The question is which share of Ge replaced by C brings the lattice parameter a of Si3Ge5Sn2 (C2) to 12.698 Å, within 0.020 Å. It is answered by PBEsol calculations carried out with VASP 6.6.1. Runs are available at 0, 6.67, 10 and 20 % and at no intermediate or further settings.

At 10 %, the first calculation gives 12.622 Å. This is too low. Since one run does not show which direction to go, a second run is made at 20 %. It gives 12.413 Å. From the last two runs, a linear estimate gives roughly 6.4 %. The next run is therefore at 6.67 %, the nearest possible setting, and gives 12.690 Å. This is within the tolerance, so the search ends after three runs.